Which pressure gives Al2Ru (I4/mmm) a minimum optical phonon frequency of 267.76 cm⁻¹? The tolerance is 2.00 cm⁻¹. Runs with PBE in VASP 6.6.1 settle this. Each run must use one of the settings 0, 4, 8 and 12 GPa.

A first calculation at 0 GPa yields 244.81 cm⁻¹. The first setting tried was the outermost one available. The value it produced was too low. Only one direction is left open. The next run uses 8 GPa and returns 268.83 cm⁻¹. This is close enough to the target. No further runs are needed.